The question here is which strain along [001] under uniaxial stress gives Hf3N2O3 (Cmcm) a density of 8.893 g/cm³, within 0.005 g/cm³, and we settled it with MACE-MPA-0 calculations in MACE. The available runs are restricted to 0, +0.75, +1.5 and +2.25 %, and intermediate settings were not computed.

A first calculation at +0.75 % yields 8.926 g/cm³. So far the result is too high. Because stretching a crystal usually lowers its density, the search continued with +2.25 % and obtained 8.857 g/cm³. A linear estimate from the last two runs points to about +1.47 %. We used +1.5 %, as near to this as possible, and found 8.891 g/cm³. This is within the tolerance, which ends the search after three runs.